The aim is to find the pressure for which ZnSiN2 (P3m1) has a mean nearest-neighbour distance of 1.783 Å, with a tolerance of 0.001 Å. Each run is a calculation with PBE in GPAW. Calculations are available only at the following settings: 0, 3, 6 and 9 GPa.

We start at 0 GPa, which gives 1.795 Å. The value so far is too high. Since pressure usually brings the atoms closer together, the next run moves to 3 GPa, which gives 1.788 Å. Drawing a straight line through the last two results, we expect the target at about 5.1 GPa. The run at 6 GPa, the nearest setting we can use, gives 1.781 Å. Neither 3 GPa nor 6 GPa, which are adjacent settings, gives a result within the tolerance, although 1.783 Å falls between their results. Of the two, 6 GPa is closer, with 1.781 Å. A linear estimate places the crossing at about 5.1 GPa.